The question here is which biaxial strain in the (0001) plane brings the minimum direct gap of Al3In2N5 (R3m) to 0.981 eV, within 0.005 eV. We answer it with PBEsol calculations in VASP. Only -1, 0, +1 and +2 % are available as settings for the runs.

A first calculation at 0 % yields 0.944 eV.
The value is below the target, and it is not yet clear which way the setting should change. At -1 % the result is 0.893 eV.
The linear estimate from the last two runs is about +0.7 %. The nearest setting to that is +1 %, and the run there gives 0.979 eV.
The run at +1 %, with 0.979 eV, meets the target, and the search ends after three runs.